## Screening of crystals that contain selenium for a specified band gap

Which of the 8 crystals that contain selenium has a band gap of 1.3 eV, within 0.1 eV? To answer this, candidates were calculated one after another with PBE+D4 in VASP.

For reference, the previously calculated formation energy of each candidate is given in the table.

\begin{tabular}{lr}
\hline
candidate & formation energy (eV/atom) \\
\hline
AlGaIn2Se6 (P-6m2) & -0.46 \\
Ga3InTe2Se2 (P3m1) & -0.38 \\
GaInSe3 (R3m) & -0.51 \\
ZnSe (zinc blende) & -0.67 \\
GaAgTeSe (P4/mmm) & -0.18 \\
Zn3SeS2 (C222) & -0.67 \\
Ba4TeSe3 (Pm-3m) & -1.98 \\
Cd3SeS2 (C2) & -0.58 \\
\hline
\end{tabular}

For crystals that contain selenium, previous calculations indicate that those with a higher formation energy mostly have a smaller band gap, and the next candidate was chosen on this basis. Ga3InTe2Se2 was calculated first, with a band gap of 0.3 eV. With the result below the target, the search moved to ZnSe, whose formation energy is lower at −0.67 eV/atom, and obtained 1.3 eV. This crystal thus satisfies the target of 1.3 eV and concludes the search.